Using PBEsol+D3(BJ) in GPAW 26.7.0, I calculate the density of one candidate at a time, looking among 10 crystals that contain nitrogen for a value of 6.6 g/cm³ within 0.1 g/cm³. Each candidate's mean atomic mass is known in advance. The table gives it.

```json
[
  {"candidate": "GaN", "structure": "wurtzite", "mean atomic mass (u)": 42},
  {"candidate": "Ca3BiN", "structure": "Pm-3m", "mean atomic mass (u)": 69},
  {"candidate": "GaBPN", "structure": "P-6m2", "mean atomic mass (u)": 31},
  {"candidate": "ZnSiN2", "structure": "P-6m2", "mean atomic mass (u)": 30},
  {"candidate": "GaInN2", "structure": "P-4m2", "mean atomic mass (u)": 53},
  {"candidate": "CsN2", "structure": "I4/mmm", "mean atomic mass (u)": 54},
  {"candidate": "AlN", "structure": "wurtzite", "mean atomic mass (u)": 20},
  {"candidate": "ZnGeN2", "structure": "R3m", "mean atomic mass (u)": 42},
  {"candidate": "RbN2", "structure": "I4/mmm", "mean atomic mass (u)": 38},
  {"candidate": "ZnGeN2", "structure": "P-6m2", "mean atomic mass (u)": 42}
]
```

Guide for the choice: in earlier results for crystals that contain nitrogen, crystals with a higher mean atomic mass have mostly had a higher density.

1. The search begins with ZnGeN2 (R3m), with a density of 6.1 g/cm³.
2. Too low. I pick GaInN2, with a higher mean atomic mass of 53 u, and get 6.6 g/cm³.

This is the crystal I was looking for, so the search ends here.